Target: a formation energy of -0.55 eV/atom, within 0.03 eV/atom. Candidates: 11 crystals that contain indium. Method: PET-OMAD-S in UPET, one candidate per run.

Candidates and their known mean atomic masses:

```
candidate      structure  mean atomic mass (u)
Y2ScAl8InN12          Cm                  30.1
ScInB2N4            P3m1                  29.7
Sc2Al2Ga2InN7       Imm2                  35.4
AlIn2SbAs2          Imm2                  88.0
Ga3InP4              R3m                  56.0
Li2InPb           P4/mmm                  84.0
Al3In3PN5           P3m1                  43.9
GaIn3Sb3As          Pmm2                 106.8
Li2InAs           P4/mmm                  50.9
Ga2InAs3            Imm2                  79.8
Al5InAs3P3            P1                  47.3
```

For crystals that contain indium, earlier results indicate that a higher mean atomic mass mostly goes with a higher formation energy. The next candidate is chosen on this basis.

1. The search starts with Li2InAs, which gives -0.38 eV/atom.
2. The result exceeds the target. The next candidate has a lower mean atomic mass: Sc2Al2Ga2InN7 (35.4 u), which gives -0.90 eV/atom.
3. A straight line through the last two results puts the target at a mean atomic mass of about 45.8 u. Of the remaining candidates, Al5InAs3P3 comes nearest (47.3 u), and it gives -0.44 eV/atom.
4. A linear estimate from the last two results gives a mean atomic mass of roughly 44.5 u. The closest remaining candidate is Al3In3PN5 (43.9 u), with a result of -0.54 eV/atom.

This meets the target of -0.55 eV/atom, so the search ends with this crystal after four runs.